Using VASP 6.6.1 at the r2SCAN level, we searched for the share of Hf replaced by Zr giving Hf4NbC3N2 (Imm2) a volume per atom of 12.078 Å³, within 0.020 Å³. Calculations can only be run at the following settings: 0, 25, 50, 75 and 100 %.

We started at 100 %, which gives 12.323 Å³. Starting from an extreme setting gave a value above the target. That leaves only the settings on one side, and 50 % comes next, at 12.075 Å³. This is close enough to 12.078 Å³, and the search ends after two runs. An interpolation puts exactly 12.078 Å³ at about 50.6 %.